This page follows a search among 12 point defects in crystals that contain silicon for a defect formation energy of 1.216 eV, within 0.300 eV. Each candidate gets its own r2SCAN calculation in GPAW.

The following table gives the outward shift of the neighbours of the candidates, taken from earlier calculations.

\begin{tabular}{lrrr}
\hline
candidate & crystal structure & defect & mean outward shift of neighbours (Å) \\
\hline
Mg8SiGe3 & Pm-3m & Si-on-Ge antisite, cell of 24 atoms & 0.0 \\
Si2GeSnO8 & C2 & O vacancy (site 3 of 4), cell of 23 atoms & -0.3 \\
SiGe5 & P-3m1 & Si vacancy, cell of 35 atoms & -0.2 \\
HfSiC2 & R3m & Hf vacancy, cell of 27 atoms & 0.0 \\
Si4GeC3 & Amm2 & Si vacancy (next to 3 C), cell of 31 atoms & 0.1 \\
TiTaSi4 & P2\_1/m & Ti vacancy, cell of 23 atoms & -0.1 \\
FePdSi4 & R-3m & Fe vacancy, cell of 23 atoms & -0.1 \\
TiSi & Pnma & Ti-on-Si antisite, cell of 32 atoms & 0.1 \\
Si3GeO8 & C2 & Si vacancy (site 1 of 2), cell of 23 atoms & -0.3 \\
SiC & wurtzite & C-on-Si antisite, cell of 36 atoms & -0.2 \\
SiGe & P-6m2 & Ge-on-Si antisite, cell of 36 atoms & 0.0 \\
Si & Cmcm & Si vacancy (site 1 of 3), cell of 35 atoms & -0.1 \\
\hline
\end{tabular}

We choose candidates using a trend from earlier results for point defects in crystals that contain silicon: where the outward shift of the neighbours is larger, the defect formation energy is mostly lower.

1. The first candidate is the Si vacancy in Si3GeO8, and its defect formation energy comes out as 15.778 eV.
2. The result is too high. Next comes the Ti-on-Si antisite in TiSi, whose outward shift of the neighbours is larger at 0.1 Å, and it yields 1.263 eV.

The search therefore ends with this crystal as the one we are looking for.